The task was to identify which of 11 crystals that contain gallium has a bulk modulus of 105.92 GPa within 6.00 GPa. The bulk modulus was computed successively for individual candidates with MACE-MPA-0 in MACE. Values of the mean nearest-neighbour distance from earlier calculations are collected for all candidates in the following table.

| candidate | structure | mean nearest-neighbour distance (Å) |
|---|---|---|
| GaAuAsCl | I2_12_12_1 | 2.429 |
| Mg2Al3GaO8 | C2/m | 1.868 |
| SrAlGaTe4 | I222 | 2.788 |
| GaInO3 | R3c | 1.997 |
| GaIn4Sb5 | R3m | 2.809 |
| Al4GaIn2As6P | Cm | 2.471 |
| Sr3GaO | Pm-3m | 2.779 |
| GaB3As4 | P3m1 | 2.135 |
| Al5GaAs5P | Cm | 2.445 |
| GaIn3Sb2As2 | P3m1 | 2.684 |
| Sc2GaInS6 | P-6m2 | 2.510 |

Earlier results establish a tendency within crystals that contain gallium: those with a larger mean nearest-neighbour distance mostly have a lower bulk modulus. The candidates were chosen with this in mind.

We began with GaAuAsCl, for which the bulk modulus is 23.25 GPa. To raise the result, we selected a crystal with a smaller mean nearest-neighbour distance: GaInO3, at 1.997 Å. Its calculation yields 162.47 GPa. A straight line through the two most recent results meets the target at a mean nearest-neighbour distance near 2.172 Å. The nearest remaining candidate, GaB3As4 with 2.135 Å, gives 106.79 GPa. This agrees with the target of 105.92 GPa within the tolerance, so this crystal is the one sought, identified after three runs.